A crystal with a given formation energy among crystals that contain hafnium

Goal: a formation energy of -0.2551 eV/atom ± 0.0500 eV/atom among 8 crystals that contain hafnium. Candidates are calculated one by one (PBE, VASP).

From earlier calculations, the candidates have the following volumes per atom.

```
candidate            volume per atom (Å³)
HfNiPb5 (P4/mmm)                    26.25
Hf3Rh3Si2Ge (P-6)                   16.06
Hf2TiVSi4 (Pmm2)                    15.96
HfTiN2 (R3m)                        13.48
ZrHf2RuN4 (Pmmm)                    11.40
Hf2FeNi3 (P6_3/mmc)                 13.70
HfMo2 (cubic Laves)                 18.06
Hf2TiN3 (I4/mmm)                    11.12
```

The choice is guided by earlier results for crystals that contain hafnium: a larger volume per atom mostly means a higher formation energy.

1. First: ZrHf2RuN4, giving -1.1962 eV/atom.
2. Below the target, so a larger volume per atom is needed: HfMo2, at 18.06 Å³, gives -0.1727 eV/atom.
3. The last two results, joined by a straight line, point to a volume per atom near 17.52 Å³. Hf3Rh3Si2Ge, at 16.06 Å³, comes nearest and gives -0.9887 eV/atom.

After three runs, the search ends without a match for -0.2551 eV/atom. By the results and the guiding rule, the volume per atom should fall between 16.06 Å³ and 18.06 Å³. No untried candidate has a volume per atom there. The nearest result was that of HfMo2, at -0.1727 eV/atom.